## Locating a chosen mean nearest-neighbour distance within crystals of four elements

This section describes how I searched 11 crystals of four elements for a mean nearest-neighbour distance of 2.25 Å (within 0.03 Å), computing the mean nearest-neighbour distance for each candidate in turn with PBEsol in VASP. Each candidate's mean atomic mass is known in advance, as shown in the table below.

| candidate | structure | mean atomic mass (u) |
|---|---|---|
| Zr2Hf2CN3 | R-3m | 74 |
| TaMo2CN2 | P-6m2 | 69 |
| Ti2FeSeS2 | C2 | 49 |
| AlIn2PN4 | Pm | 43 |
| Cd2SiH2O5 | Imm2 | 33 |
| Cd6Te3Se2S | Pm | 104 |
| La2ScTiO6 | Pm | 47 |
| Zr2GaInN4 | Cmmm | 53 |
| Ni3PdIr2Si3 | Amm2 | 83 |
| ZnHg6Te6Se | R3m | 151 |
| SrLaPd4As4 | C2/m | 95 |

In earlier results for crystals of four elements, the ones whose mean atomic mass is higher mostly have a mean nearest-neighbour distance that is larger. This trend, which I apply only within crystals of four elements, guided the choice. The first candidate is La2ScTiO6, whose mean nearest-neighbour distance comes out as 2.05 Å. Since the result falls short of the target, the next candidate has a higher mean atomic mass. I took TaMo2CN2 (69 u) and obtained 2.18 Å. Linearly, the last two results suggest a mean atomic mass of roughly 81 u. The nearest remaining candidate, Ni3PdIr2Si3 (83 u), gives 2.31 Å. A linear estimate from the last two points gives a mean atomic mass of about 77 u, so I chose Zr2Hf2CN3, whose mean atomic mass of 74 u is the nearest among the remaining candidates. This gives 2.27 Å. That is within the tolerance of the target, and I stopped the search at this crystal.